**Finding the pressure that gives SrS (rock salt) a chosen minimum direct gap**

The question is which pressure brings the minimum direct gap of SrS (rock salt) to 3.76 eV, within 0.02 eV. Runs with HSE06@PBE in GPAW 26.7.0 are used to find it. The geometries used here come from an earlier relaxation with PBEsol. The search is restricted to 0, 2, 4, 6 and 8 GPa, since runs are possible at these settings alone.

The first run, at 0 GPa, gives 3.99 eV.

The first run was made at an extreme setting. Its result was too high. This left only the settings on one side as candidates. The next choice was 2 GPa, which gave 3.91 eV.

A straight line through the last two runs reaches the target at about 5.8 GPa. The nearest available setting is 6 GPa, which gives 3.76 eV.

This value is within the tolerance. The search ends after three runs.

All runs are collected in the following table. They appear in the order in which they were carried out.

| pressure (GPa) | minimum direct gap (eV) |
|---|---|
| 0 | 3.99 |
| 2 | 3.91 |
| 6 | 3.76 |